Target: a formation energy of −1.082 eV/atom, within 0.030 eV/atom. Candidates: 11 crystals that contain aluminium. Method: r2SCAN in the unnamed plane-wave code, one candidate per run.

Known values of the mean nearest-neighbour distance, from previous calculations, for all candidates:

| candidate | mean nearest-neighbour distance (Å) |
|---|---|
| SrAl2 (cubic Laves) | 3.0901 |
| Al3Si5N9O (Pbcm) | 1.7242 |
| Al8Ni2CuAgPt4 (Imm2) | 2.5627 |
| Al2BiAs (P3m1) | 2.5436 |
| Al3Rh2Ru (P4/mmm) | 2.5606 |
| Al4PN3 (P-43m) | 1.9916 |
| TiAlCu2 (Heusler) | 2.5897 |
| AlCu2Mo3 (P4/mmm) | 2.6433 |
| Al3GaSb3P (R3m) | 2.5178 |
| Al5SbAs4 (Imm2) | 2.4784 |
| ThAl3 (P6_3/mmc) | 2.8446 |

The search is guided by earlier results for crystals that contain aluminium, in which a larger mean nearest-neighbour distance mostly came with a higher formation energy.

For Al8Ni2CuAgPt4, the first candidate, the formation energy is −0.703 eV/atom. Since the value is above the target, the search moves to a smaller mean nearest-neighbour distance. Al4PN3, at 1.9916 Å, yields −1.097 eV/atom. The crystal meets the criterion, so no further candidate is needed. Total: two runs.